## Finding the biaxial strain in the (111) plane that gives WO3 (ReO3 type) the volume per atom we want

The question here is simple: which biaxial strain in the (111) plane gives WO3 (ReO3 type) a volume per atom of 14.08 Å³, to within 0.02 Å³? We answer it step by step with r2SCAN calculations in the unnamed code. You cannot pick any setting you like, though. A run can be carried out at 0, +1.2, +2.4 and +3.6 % only.

Starting at +2.4 %, we obtain 13.95 Å³. With the value currently too low, we can use the fact that stretching a crystal usually gives it more volume. This points us to +3.6 %, which gives 14.08 Å³. This lies within the tolerance, so the search is finished after two runs.